The task is to find the pressure at which GaAs (wurtzite) has a change in volume per atom of -6.622 %, within 0.200 %. Calculations with PBEsol+D3(BJ) in GPAW provide the answer. For this task, you pick your runs from 1.5, 3, 4.5 and 6 GPa and from nothing else.

At 1.5 GPa, the first calculation yields -1.863 %. The first value is too high, and the setting behind it already lies at the edge of the range. The remaining candidates all lie on one side, and 4.5 GPa comes next. It yields -5.086 %. Drawing a straight line through the last two results puts the target near 5.9 GPa. The run at 6 GPa, the nearest setting, gives -6.501 %. This lies within the tolerance, so the search stops.